## Which of the crystals of space group Pm has the wanted formation energy

The aim is to identify, among 10 crystals of space group Pm, a crystal with a formation energy of −0.907 eV/atom within 0.050 eV/atom, calculating the formation energy of one candidate after another with r2SCAN+D4 in the unnamed code. Earlier calculations have already provided the mean nearest-neighbour distance of every candidate, summarised in the table that follows.

| candidate | mean nearest-neighbour distance (Å) |
|---|---|
| Zn8TeSe3S4 | 2.3700 |
| BiSbAsPO8 | 1.6885 |
| BiSbAs2O8 | 1.7506 |
| In4TeSe2S | 2.6314 |
| In4Se3S | 2.6008 |
| Bi4Se5S | 2.8541 |
| Bi4SeS5 | 2.7797 |
| Zn4Cd4TeSe3S4 | 2.4419 |
| Cd8TeSe3S4 | 2.5782 |
| BiSbP2O8 | 1.6276 |

Among crystals of space group Pm, a larger mean nearest-neighbour distance has generally gone together with a higher formation energy in earlier results, which helps to decide which candidate to try.

The first candidate is In4Se3S, with a calculated formation energy of −0.691 eV/atom. That is too high, so a crystal with a smaller mean nearest-neighbour distance is chosen next: Zn4Cd4TeSe3S4, whose mean nearest-neighbour distance is 2.4419 Å. It gives −0.797 eV/atom. A linear estimate through the previous two points places the target at a mean nearest-neighbour distance near 2.2770 Å. Of the untried candidates, Zn8TeSe3S4 with 2.3700 Å lies closest and comes out at −0.873 eV/atom. This meets the target of −0.907 eV/atom within the tolerance, so this crystal is the match, after three runs.